Among 12 crystals of space group Imm2, one is sought whose maximum zone-centre phonon frequency without LO shift equals 185.45 cm⁻¹ within 20.00 cm⁻¹. The candidates are calculated one after the other with PET-OMat-S in UPET 0.3.1.

The values of volume per atom from earlier calculations are collected in the following table.

```
candidate   volume per atom (Å³)
V4Ge5Sn                    17.80
In3Sb2As                   34.08
Cd2SnTeSe2                 26.70
CaSi6N8                    12.01
Nb3CrN4                    10.45
NiPdRuSi6                  14.81
Al5As3P2                   22.42
CuAuSn2                    21.71
Cs2SnI4Br2                 46.35
In7AsP6                    26.88
MgCdHg3S5                  25.97
TiVMoN3                     9.54
```

Among crystals of space group Imm2, the maximum zone-centre phonon frequency without LO shift has in earlier results mostly fallen as the volume per atom rises, and the search is guided accordingly.

The first candidate is TiVMoN3, whose maximum zone-centre phonon frequency without LO shift comes out as 602.70 cm⁻¹.

The value is too high. Taking MgCdHg3S5 next, whose volume per atom is 25.97 Å³ and thus larger, gives 328.58 cm⁻¹.

A straight line through the last two results puts the target at a volume per atom of about 34.55 Å³. Of the crystals left, In3Sb2As comes nearest, with 34.08 Å³. It gives 195.72 cm⁻¹.

The search is thus complete: this crystal meets the requirement within the tolerance.